Calculations with rVV10 in the unnamed plane-wave code are used to find the pressure at which the lattice parameter a of MoSnSeS3 (P3m1) equals 3.56 Å to within 0.01 Å. Runs can only be made at the following settings: 0, 1.5, 3 and 6 GPa.

At 6 GPa, the first calculation yields 3.50 Å. Status: the value is too low. It is known that pressure usually shortens the lattice parameters. Setting 1.5 GPa lies on the side this indicates, and its result is 3.56 Å. That meets the target of 3.56 Å within the set tolerance, so no further runs are needed.